This page records a search for the thickness of a film with (110) faces that brings the mean nearest-neighbour distance of Al3Rh (P4/mmm) to 2.6031 Å (tolerance 0.0010 Å), using PBEsol as implemented in VASP. Results can be obtained at 4, 6, 8 and 10.1 Å, but not at intermediate or further settings.

At 8 Å, the initial calculation yields 2.5986 Å.

Being below the target, the first value does not by itself indicate how to proceed, so 6 Å is tried next and gives 2.5920 Å.

Reversing direction to 10.1 Å gives 2.6024 Å, as the previous step had led away from the target.

As this lies within the tolerance around the target value, 2.6031 Å, the search stops here after three runs.